# Lattice parameter a across crystals of space group P6_3/mmc that contain fluorine: looking for a match to the target

Among 13 crystals of space group P6_3/mmc that contain fluorine, the task is to find one with a lattice parameter a of 6.13 Å, within 0.02 Å. Candidates were run with PBE+U in VASP, one by one.

For each candidate the mean atomic mass is already known. It is listed here.

```
candidate,mean atomic mass (u)
K3FeNi2F9,31
Rb2KMn3F9,36
Cs3ZnNi2F9,50
K3Mn2FeF9,30
K3Ni2F9,29
Rb3Fe2F9,39
Cs3Mn2FeF9,49
Rb3Mn2FeF9,40
RbK2Ni3F9,34
Cs3Fe2CoF9,49
CsRb2V2F9,41
CsK2V2F9,35
Cs3MnFe2F9,49
```

For crystals of space group P6_3/mmc that contain fluorine, previous calculations suggest a simple rule: where the mean atomic mass is higher, the lattice parameter a is mostly larger. The next candidate is picked accordingly.

The first candidate is Rb3Mn2FeF9, whose lattice parameter a comes out at 6.16 Å. Above the target, so the search turns to a lower mean atomic mass. For Rb3Fe2F9, with a mean atomic mass of 39 u, the result is 6.16 Å. That is too high, so a crystal with a lower mean atomic mass comes next: Rb2KMn3F9, with a mean atomic mass of 36 u. It gives 6.14 Å. So this is the crystal we were after, and no further candidates need checking.